# Which of the niobium vacancies in crystals that contain carbon has the defect formation energy we are after?

Here we search for a defect formation energy of 4.63 eV, within 0.10 eV, among 14 niobium vacancies in crystals that contain carbon. Candidates are calculated one at a time with PBEsol in VASP.

From earlier calculations we already know the maximum shift of a host atom of every candidate. Here they are:

<table>
<tr><th>candidate</th><th>crystal structure</th><th>defect</th><th>max. shift of a host atom (Å)</th></tr>
<tr><td>Ta2Nb4C3</td><td>C2/m</td><td>Nb vacancy (site 2 of 2), cell of 26 atoms</td><td>0.067</td></tr>
<tr><td>Nb2CO</td><td>R-3m</td><td>Nb vacancy, cell of 27 atoms</td><td>0.172</td></tr>
<tr><td>Ta4NbC5</td><td>R-3m</td><td>Nb vacancy, cell of 39 atoms</td><td>0.075</td></tr>
<tr><td>Hf4Nb2C3N3</td><td>Pm</td><td>Nb vacancy (next to 4 C and 2 N), cell of 23 atoms</td><td>0.098</td></tr>
<tr><td>TaNbCN</td><td>P6_3mc</td><td>Nb vacancy, −0.8% biaxial strain in the (0001) plane, cell of 31 atoms</td><td>0.195</td></tr>
<tr><td>Ta2NbC3</td><td>P-6m2</td><td>Nb vacancy, cell of 35 atoms</td><td>0.094</td></tr>
<tr><td>NbMoC2</td><td>P-3m1</td><td>Nb vacancy, cell of 35 atoms</td><td>0.138</td></tr>
<tr><td>TaNb5C2N4</td><td>Cm</td><td>Nb vacancy (site 3 of 5), cell of 23 atoms</td><td>0.122</td></tr>
<tr><td>Nb2PC</td><td>P6_3/mmc</td><td>Nb vacancy, cell of 31 atoms</td><td>0.071</td></tr>
<tr><td>NbC</td><td>I4/mmm</td><td>Nb vacancy, −0.8% biaxial strain in the (001) plane, cell of 31 atoms</td><td>0.057</td></tr>
<tr><td>Nb2CN</td><td>P-3m1</td><td>Nb vacancy, cell of 35 atoms</td><td>0.118</td></tr>
<tr><td>Nb3MoCN2</td><td>I4mm</td><td>Nb vacancy (5-fold site), cell of 34 atoms</td><td>0.104</td></tr>
<tr><td>HfNb2CN2</td><td>P-3m1</td><td>Nb vacancy, cell of 23 atoms</td><td>0.104</td></tr>
<tr><td>Ti3NbC2</td><td>Imm2</td><td>Nb vacancy, cell of 23 atoms</td><td>0.087</td></tr>
</table>

To choose the next candidate, we use a trend seen in earlier results for niobium vacancies in crystals that contain carbon: those with a larger maximum shift of a host atom mostly have a lower defect formation energy. First we calculate the Nb vacancy in Ta2Nb4C3 and obtain 5.39 eV. We need a lower result, which points to a larger maximum shift of a host atom. The Nb vacancy in Ti3NbC2, with 0.087 Å, gives 4.57 eV. This lies within the tolerance of the target, so we have found our crystal.